Calculations with PBEsol in Quantum ESPRESSO are used to find which of 13 films that contain strontium reaches a surface energy of 0.90 J/m², within 0.04 J/m². We go through the candidates one by one. Before we begin, it helps to see what is known. Earlier calculations give the following mean nearest-neighbour distances for the candidates.

```
candidate        crystal structure    film  mean nearest-neighbour distance (Å)
SrAu2As2(100)               P4/nmm   4.5 Å                                2.650
SrMg2Bi2(11-20)              P-3m1   4.8 Å                                2.968
BaSrI2F2(11-20)               R-3m   4.3 Å                                2.801
CsSrBr3(100)                  Pnma   4.2 Å                                3.025
BaSrNF(11-20)                  R3m   7.7 Å                                2.425
SrAs2O6(11-20)               P-31m   4.9 Å                                1.823
Sr2PdO3(010)                  Immm   7.9 Å                                2.152
Sr2CuO3(001)                  Immm  18.8 Å                                2.122
Sr4Sb2O(100)                I4/mmm   4.9 Å                                2.777
SrZrO3(001)                   Pnma   8.6 Å                                2.111
SrCaPCl(110)                P4/mmm   6.1 Å                                2.848
SrCuSb(11-20)             P6_3/mmc   4.5 Å                                2.665
SrSO3(010)                  P2_1/m   7.9 Å                                1.733
```

We can make use of earlier results for films that contain strontium. In those, the mean nearest-neighbour distance and the surface energy mostly move in opposite directions, so a larger mean nearest-neighbour distance points to a lower surface energy.

We start the search with SrMg2Bi2(11-20) and obtain 0.53 J/m². The result falls short of the target. So we look for a smaller mean nearest-neighbour distance and take BaSrNF(11-20), with 2.425 Å. Its result is 0.66 J/m². Too low. To bring the value up, we move to a smaller mean nearest-neighbour distance. The next candidate is SrZrO3(001) with 2.111 Å, and it gives 1.24 J/m². Drawing a straight line through the last two results, we expect the target near a mean nearest-neighbour distance of 2.295 Å. The closest remaining candidate is Sr2PdO3(010) at 2.152 Å, and it gives 1.18 J/m². No crystal turned up this time. Taken together, the results and the search rule point to a mean nearest-neighbour distance between 2.152 Å and 2.425 Å. Yet every candidate still untried lies outside that interval. So the search closes here, and the best result remains that of BaSrNF(11-20), with 0.66 J/m².